Using PBEsol in VASP, I searched for the biaxial strain in the (001) plane at which Ba3ZrHf2O9 (P4/mmm) has a density of 7.75 g/cm³, within 0.01 g/cm³. Only the settings -0.5, 0, +0.5 and +1 % are open to calculation here.

A first calculation at +0.5 % gives 7.67 g/cm³.

So far the value is too low. Since stretching a crystal usually lowers its density, I moved to 0 %, which gives 7.73 g/cm³.

That was the right direction, but not far enough. The next run, at -0.5 %, gives 7.79 g/cm³.

Between the adjacent settings -0.5 % and 0 %, the results bracket 7.75 g/cm³, but both miss it by more than the tolerance. The closest is 0 %, which gives 7.73 g/cm³. Interpolating linearly, I would expect 7.75 g/cm³ at about -0.17 %.